Among 10 crystals that contain tellurium, we seek one with a density of 6.7 g/cm³ within 0.1 g/cm³. The calculations use PBEsol as implemented in GPAW, one candidate at a time.

For guidance, the known mean atomic mass of each candidate appears below.

<table>
<tr><th>candidate</th><th>structure</th><th>mean atomic mass (u)</th></tr>
<tr><td>Hg2SnTeSe2</td><td>Immm</td><td>134.24</td></tr>
<tr><td>Cd4TeSe2S</td><td>P-42m</td><td>95.91</td></tr>
<tr><td>Ba2ZnTeO6</td><td>Fm-3m</td><td>56.36</td></tr>
<tr><td>MgHgTe2</td><td>P-4m2</td><td>120.02</td></tr>
<tr><td>Te5Se7</td><td>P1</td><td>99.23</td></tr>
<tr><td>LiTeH</td><td>Pmc2_1</td><td>45.18</td></tr>
<tr><td>ScInTe2Se</td><td>P2/m</td><td>98.79</td></tr>
<tr><td>AlCdAgHgTe4</td><td>I-4</td><td>119.78</td></tr>
<tr><td>Ge2Sn2TeSeS2</td><td>Pm</td><td>81.67</td></tr>
<tr><td>AlAgHg2Te4</td><td>I-42m</td><td>130.80</td></tr>
</table>

Previous results on crystals that contain tellurium indicate that the density is mostly higher where the mean atomic mass is higher. The search relies on this trend.

Our first candidate, ScInTe2Se, yields 6.2 g/cm³.

This falls short of the target. The next candidate has a higher mean atomic mass. We choose AlCdAgHgTe4, with 119.78 u, which yields 6.2 g/cm³.

The value lies below the target, so we move to a higher mean atomic mass. Hg2SnTeSe2 has 134.24 u and gives 8.8 g/cm³.

A linear estimate from the last two results suggests a mean atomic mass near 122.56 u. The closest remaining candidate is MgHgTe2, with 120.02 u. Its result is 5.9 g/cm³.

By a linear estimate, the target corresponds to a mean atomic mass of about 123.94 u. AlAgHg2Te4, at 130.80 u, is the nearest remaining choice. It yields 6.8 g/cm³.

With this result inside the tolerance, the search identifies this crystal and stops.